# The ionisation energy across films that contain fluorine and the search for a chosen value

Which of 9 films that contain fluorine reaches an ionisation energy of 8.0 eV, within 0.1 eV? To answer this, the ionisation energy is calculated with PBE in CP2K 2026.2, one candidate after another. The geometries were not relaxed anew here, but taken from an earlier relaxation with r2SCAN. Previous calculations supply the band gap of all candidates considered here, which are listed in the following table.

| candidate | crystal structure | film | band gap (eV) |
|---|---|---|---|
| K2TiF6(10-10) | P-3m1 | 19.8 Å | 4.92 |
| NaBF4(001) | Cmcm | 6.9 Å | 7.84 |
| LiF(110) | rock salt | 10.1 Å | 6.17 |
| Li2VO2F(110) | C2/m | 7.9 Å | 0.50 |
| BaSrF4(100) | P4/nmm | 4.2 Å | 5.77 |
| Li2TiF6(001) | P4_2/mnm | 13.6 Å | 4.58 |
| K2SiF6(110) | Fm-3m | 11.4 Å | 6.94 |
| BaClF(100) | P4/nmm | 4.3 Å | 5.53 |
| KSrCO3F(11-20) | P-6m2 | 10.5 Å | 3.62 |

The choice of candidates is guided by earlier results for films that contain fluorine, in which the ionisation energy is mostly higher where the band gap is larger.

1. The first candidate is KSrCO3F(11-20), and its ionisation energy is calculated to be 5.4 eV.
2. The result lies below the target, so the next candidate should have a larger band gap. This is K2SiF6(110), whose band gap is 6.94 eV, and it yields 8.3 eV.
3. Drawing a straight line through the two most recent results places the target near a band gap of 6.60 eV, so LiF(110), the closest of those left at 6.17 eV, is calculated next and yields 7.1 eV.

After three runs, the search ends without a match. Taken together with the rule that guided the selection, the results so far place the wanted crystal at a band gap between 6.17 eV and 6.94 eV, yet none of the candidates still untried falls within that interval. The closest result obtained was that of K2SiF6(110), at 8.3 eV.